Which of 13 crystals of space group P3m1 has a shear modulus of 23.40 GPa, within 3.00 GPa? The shear modulus was calculated for one candidate at a time with MACE-MPA-0 in MACE 0.3.16.

Earlier calculations provide the mean nearest-neighbour distance for every candidate, as given in the following table.

```
candidate,mean nearest-neighbour distance (Å)
ZrHfAlN3,2.160
Ge2Sn,2.564
CoPtSi,2.337
CoNi2Pd,2.503
Pb6Te2Se3S,3.136
Ti4WMo3C4N4,2.156
TaNbAsP,2.546
In2Co3Cu3Ag3Pd,2.591
AlIn3N4,2.073
EuZnCdP2,2.643
TaMo7N8,2.176
Si3Sn,2.436
Al3AsP2,2.390
```

Within crystals of space group P3m1, the mean nearest-neighbour distance and the shear modulus have mostly moved in opposite directions in earlier results, those with a larger mean nearest-neighbour distance having a lower shear modulus. The next candidate is chosen accordingly.

The search begins with TaMo7N8, which gives 164.53 GPa. As the result exceeds the target, the search moves to a larger mean nearest-neighbour distance. The next candidate, Pb6Te2Se3S (3.136 Å), yields 21.37 GPa. This is the crystal that was looked for, and the search concludes after two runs.